# Screening of crystals of two elements for minimum direct gap

Which of 11 crystals of two elements has a minimum direct gap of 2.519 eV, to within 0.200 eV? To answer this, the minimum direct gap is calculated for individual candidates in turn, using optB88-vdW in SIESTA. The crystal structures used here had previously been relaxed with r2SCAN. The mean atomic mass of each candidate is already known and is listed below.

| candidate | mean atomic mass (u) |
|---|---|
| Cs2Te3 (Cmc2_1) | 129.72 |
| GaN (rock salt) | 41.87 |
| Y2O3 (P-3m1) | 45.16 |
| FeS2 (Pnnm) | 39.99 |
| SiGe (zinc blende) | 50.36 |
| SiO2 (P1) | 20.03 |
| LiC (Immm) | 9.48 |
| Ga2O3 (C2/m) | 37.49 |
| FeSi (P2_13) | 41.97 |
| BaSi2 (Pnma) | 64.50 |
| Ga2S3 (C2/m) | 47.13 |

The selection relies on a trend seen in earlier results for crystals of two elements: those with a higher mean atomic mass mostly have a smaller minimum direct gap.

The first candidate is FeS2, whose minimum direct gap comes out as 1.199 eV. Since the result falls short of the target, the next candidate should have a lower mean atomic mass. This is SiO2 (20.03 u), which gives 6.242 eV. From a straight line through the previous two results, the target should lie at a mean atomic mass of about 34.77 u. The nearest remaining crystal, Ga2O3 at 37.49 u, gives 2.236 eV. Outcome: the target of 2.519 eV was not reached. Taken together with the guiding rule, the results so far place the wanted mean atomic mass between 20.03 u and 37.49 u. No candidate not yet tried has a value in that interval, and the search has accordingly been stopped. The closest value obtained was 2.236 eV, for Ga2O3.